**Finding the biaxial strain in the (100) plane that gives Ga2In2Te3Se (Fmm2) a target band gap**

The task was to determine at which biaxial strain in the (100) plane Ga2In2Te3Se (Fmm2) has a band gap of 0.796 eV to within 0.030 eV. I answered it with r2SCAN runs in VASP 6.6.1. The available settings are limited to -1.5, 0, +1.5 and +3 %, and I have no runs at any other value.

The first run, at -1.5 %, gave 0.282 eV.

I started at the end of the available range and got a value that was too low. That leaves only the settings on one side, and I continued with +1.5 %, which gave 0.644 eV.

The linear estimate from the two latest runs is +2.8 %. Taking the nearest setting, +3 %, I obtained 0.802 eV.

The result lies within the tolerance of the target, so no further runs are needed.